## Biaxial strain in the (0001) plane needed to reach a target volume per atom in Mg5Zn3O8 (R3m)

At which biaxial strain in the (0001) plane does the volume per atom of Mg5Zn3O8 (R3m) reach 9.724 Å³, within 0.020 Å³? This is answered here by calculations with PBE in VASP 6.6.1. The data set covers the settings -1, -0.5, 0, +0.5 and +1 % and no others.

At 0 %, the starting point, the result is 9.873 Å³. The value so far is too high. Since stretching a crystal usually gives it more volume, the next setting to try is -0.5 %, which gives 9.795 Å³. Drawing a straight line through the last two points gives about -0.96 % for the target. The nearest setting we can use is -1 %. It gives 9.717 Å³. This is close enough to 9.724 Å³ to stop, after three runs in total.